A chosen formation energy for Ge5Sn3 (Cm), reached by varying the share of Ge replaced by Si

The target for Ge5Sn3 (Cm) is a formation energy of 0.189 eV/atom, within 0.006 eV/atom. The setting to find is the share of Ge replaced by Si, and PET-MAD-S 1.6 calculations in UPET are used for it. Only a fixed set of settings can be run here: 0, 40, 60, 80 and 100 %.

Run one is at 80 % and yields 0.200 eV/atom. The value is above the target. To see which way the setting acts, we try 40 % and get 0.151 eV/atom. Now the target is bracketed by 40 % and 80 %. A run at 60 % gives 0.186 eV/atom. That matches 0.189 eV/atom within the tolerance, so no more runs are needed.